Search over strain along [010] under uniaxial stress for a chosen band gap of TaAlO4 (C2/m)

The task is to find the strain along [010] under uniaxial stress at which the band gap of TaAlO4 (C2/m) reaches 6.10 eV, within 0.01 eV. Calculations with HSE06@PBE in GPAW answer this. Atomic positions and cells were relaxed beforehand with r2SCAN. Calculations are available only at -2.25, -1.5, -0.75 and 0 %.

The first run is at 0 %. It gives 6.04 eV.

A value that is too low came from the first run. That run used a setting at the end of the range. The remaining candidates all lie on one side. -0.75 % comes next. The result is 6.07 eV.

The last two runs define a straight line. It meets the target at about -1.50 %. The next run is at -1.5 %, the nearest available setting, and gives 6.10 eV.

The result matches the target of 6.10 eV within the tolerance. No further run is needed.

The following table repeats the runs from the text. Their order matches the order in which they were made.

| strain (%) | band gap (eV) |
|---|---|
| 0 | 6.04 |
| -0.75 | 6.07 |
| -1.5 | 6.10 |